## Finding the biaxial strain in its plane at which Si2AsP (single layer) reaches a target electron affinity

Question: at which biaxial strain in its plane does the electron affinity of Si2AsP (single layer) reach 3.780 eV, within 0.010 eV? Calculations with AM05 in SIESTA 5.4.2 answer it. The geometries are those relaxed beforehand with PBE. Runs are possible only at -2, -1, 0, +1 and +2 %.

A run at 0 % opens the search with 3.674 eV. The value lies below the target, and a single point gives no direction. We therefore try +1 % and get 3.741 eV. By a straight line through the two latest runs, the target falls at about +1.6 %. The closest setting, +2 %, yields 3.806 eV. The search ends without a match. The target of 3.780 eV lies between the results for +1 % and +2 %, two neighbouring settings, yet both miss by more than the tolerance. +2 % comes closest and gives 3.806 eV. Linear interpolation puts the target at about +1.6 %.